## Locating a wanted volume per atom among crystals of three elements

Among 11 crystals of three elements, which one has a volume per atom of 26.38 Å³ to within 0.60 Å³? I find out by calculating candidates one by one with PBE, in VASP 6.6.1.

Known beforehand is the mean atomic mass of each candidate. It is listed here.

```
candidate,structure,mean atomic mass (u)
BPC2,P222_1,16
InNi4Ge,P-6m2,70
CoPb3Sb,P4_2/mnm,160
CaV4Sb12,Im-3,100
CuBiO3,R-3c,64
TmNi2As2,P3_221,87
Al12CuPt3,Im-3m,61
YHfRu2,P4/mmm,117
CaCo2B2,Fddd,36
HfWSi4,C2/m,79
Ga2FeTe4,P-42m,101
```

Among crystals of three elements, a higher mean atomic mass has mostly gone with a larger volume per atom in earlier results. I let this guide which candidate to try. I start with BPC2 and obtain 8.35 Å³. Since the result lies below the target, I choose a candidate with a higher mean atomic mass. It is YHfRu2 (117 u), and the result is 18.31 Å³. That is too low, so I turn to a crystal with a higher mean atomic mass: CoPb3Sb, whose mean atomic mass is 160 u. It gives 25.89 Å³. This is the crystal I was looking for.